# Selecting one of the crystals of space group P-6m2 by its maximum zone-centre phonon frequency without LO shift

Which of 11 crystals of space group P-6m2 has a maximum zone-centre phonon frequency without LO shift of 169 cm⁻¹, within 20 cm⁻¹? The maximum zone-centre phonon frequency without LO shift is calculated for one candidate at a time, with PBEsol in CP2K. Earlier calculations give the bulk modulus of each candidate. The table below lists them.

```
candidate	bulk modulus (GPa)
HfMoN2	262
W2SiGe	215
TaNbPC	189
SrAlSn	40
CaScGeH	56
K3IBr2	14
LaLuO3	110
Tl3IBr2	19
W2SiB	266
TiMo2N3	347
TaNbN2	348
```

In crystals of space group P-6m2, the bulk modulus and the maximum zone-centre phonon frequency without LO shift mostly rise together, as earlier results show. Those with a higher bulk modulus thus tend to have a higher maximum zone-centre phonon frequency without LO shift. This guided the search.

The first candidate is TaNbN2. Its maximum zone-centre phonon frequency without LO shift is 660 cm⁻¹.

The result is above the target. So the next candidate has a lower bulk modulus: CaScGeH, at 56 GPa. It gives 1058 cm⁻¹.

Contrary to the rule of thumb, CaScGeH gives a result further from the target. The bulk modulus does not account for everything. The search continues. To bring the value down, the next candidate needed a lower bulk modulus, so I took K3IBr2 (14 GPa), which gave 156 cm⁻¹.

The crystal meets the condition. The search took three runs.